Among 8 rubidium-doped crystals, I looked for one with a change in volume per atom of 0.961 % (within 0.100 %), calculating the candidates one after another with PBEsol in GPAW. Here are the values of distance to the site's neighbours for the candidates, all from earlier calculations:

| candidate | crystal structure | defect | mean distance to neighbours (Å) |
|---|---|---|---|
| BaAl4 | I4/mmm | Rb-doped, cell of 25 atoms | 3.543 |
| K2NaCl3 | P-3m1 | Rb-doped, cell of 24 atoms | 3.157 |
| K2PtH4 | I4/mmm | Rb-doped, cell of 28 atoms | 2.887 |
| CsSi | I4_1/acd | Rb-doped, cell of 32 atoms | 3.784 |
| KHF2 | I4/mcm | Rb-doped, cell of 32 atoms | 2.824 |
| K4HgP2 | R-3m | Rb-doped, cell of 28 atoms | 3.648 |
| CsH | rock salt | Rb-doped, cell of 54 atoms | 3.030 |
| BaCu2S2 | I4/mmm | Rb-doped, cell of 25 atoms | 3.272 |

Among rubidium-doped crystals, earlier results indicate that a larger distance to the site's neighbours usually goes with a smaller change in volume per atom. That trend is used to guide the search.

Rb-doped BaAl4 was calculated first and gives a change in volume per atom of 0.173 %. The value falls short, so the next choice is Rb-doped K2NaCl3, whose distance to the site's neighbours of 3.157 Å is smaller. Its result is 1.443 %. From a straight line through the last two points, the target should lie at a distance to the site's neighbours of around 3.303 Å. Rb-doped BaCu2S2, at 3.272 Å, is the closest of those left and gives 0.545 %. Going by the results so far and the rule that guided the search, the crystal we want should have a distance to the site's neighbours somewhere between 3.157 Å and 3.272 Å, but none of the candidates still untried falls in that range. The closest result came from Rb-doped BaCu2S2, at 0.545 %, so this is where the search ends after three runs.